Finding the biaxial strain in the (0001) plane at which SiGe (wurtzite) reaches a target band gap

For SiGe (wurtzite), we searched for the biaxial strain in the (0001) plane yielding a band gap of 0.168 eV within 0.020 eV, with each run calculated at the LDA level in CP2K 2026.2. Runs can be carried out only at 0, +1.2, +2.4 and +3.6 %, with no intermediate settings.

The first run, at 0 %, gives 0.403 eV. With the first run placed at one end of the range of settings and its result too high, all remaining candidates lie on a single side. Among them, +1.2 % comes next, and it gives 0.371 eV.

Moving in the same direction to +2.4 %, since the last step had not gone far enough, we find 0.154 eV. Since this is within the tolerance, the search is complete after three runs.